### Locating a crystal with a given longitudinal speed of sound among elemental crystals

We search 10 elemental crystals for a longitudinal speed of sound of 8.3 km/s, with a tolerance of 0.2 km/s, calculating one candidate at a time with MACE-MPA-0 in MACE. For each candidate the mean nearest-neighbour distance is known from earlier work, and the values are shown below.

| candidate | structure | mean nearest-neighbour distance (Å) |
|---|---|---|
| Zn | hcp | 2.65 |
| Be | hcp | 2.20 |
| Mg | fcc | 3.19 |
| Ge | P4_32_12 | 2.52 |
| Ca | fcc | 3.92 |
| Tc | fcc | 2.75 |
| Pt | fcc | 2.81 |
| Li | R-3m | 3.04 |
| Co | hcp | 2.48 |
| Si | P6_3/mmc | 2.37 |

To guide the choice, we rely on earlier results for elemental crystals: where the mean nearest-neighbour distance is larger, the longitudinal speed of sound is mostly lower.

Our first candidate, Mg, gives 5.5 km/s. To bring the value up, we pick a crystal with a smaller mean nearest-neighbour distance: Tc, at 2.75 Å. This gives 5.8 km/s. The result is below the target, so we move to a crystal with a smaller mean nearest-neighbour distance. We choose Si (2.37 Å), which gives 8.3 km/s. As this falls within the tolerance, the search ends with this crystal, after three runs in total.